Zn2SeS (P3m1): matching a target Poisson's ratio through the biaxial strain in the (0001) plane

Our goal was a Poisson's ratio of 0.299, within 0.001, for Zn2SeS (P3m1). The question was which biaxial strain in the (0001) plane gave this, and we found out by calculation with PBEsol in Quantum ESPRESSO. We could only run calculations at -0.8, 0, +0.8 and +1.6 %, so we limited the search to these settings.

The first run, at 0 %, gave 0.313. That was too high. To learn which way the value changed, we ran a second calculation at +0.8 %, which gave 0.306. We drew a straight line through the last two results. It crossed the target at about +1.60 %, so we ran the nearest available setting, +1.6 %, and got 0.299. The value lay within the tolerance, and the search was complete after three runs.